A search among crystals of four elements for a crystal with a given mean nearest-neighbour distance

We look for a crystal among 13 crystals of four elements whose mean nearest-neighbour distance is 2.93 Å, to within 0.04 Å. Each candidate is calculated separately with PBE, using VASP. Before the search, the mean atomic mass of each candidate is available. The values are these:

```
candidate	structure	mean atomic mass (u)
TaNbGa2N4	P3m1	58.67
Hf2MnAl2Mo	Amm2	93.64
Al5AgWMo	P4/mmm	65.32
Ti3PdSi2Ge2	Pm	56.43
Ag3Au2PdSn2	Pm	132.67
Li4Zn4AsP3	P-43m	38.09
Al2Ga2AsP3	R3m	45.16
Zn3HgSeS3	P3m1	71.49
ZrHfV2H8	R-3m	31.64
ZrRuPb2O6	P4mm	70.27
Cs2LiLaBr6	Fm-3m	89.11
ScAl2InO6	P-3m1	30.97
Si4GeSnC4	P3m1	35.17
```

Earlier results for crystals of four elements show that those with a higher mean atomic mass mostly have a larger mean nearest-neighbour distance. This guides the choice of the next candidate.

We begin with ScAl2InO6. Result: 1.94 Å.

That is too low, so a crystal with a higher mean atomic mass is next: Hf2MnAl2Mo, with a mean atomic mass of 93.64 u. It gives 2.69 Å.

The value falls short of the target. A candidate with a higher mean atomic mass is Ag3Au2PdSn2 (132.67 u), and its result is 2.92 Å.

This crystal is therefore the one we were looking for, and the search ends after three runs.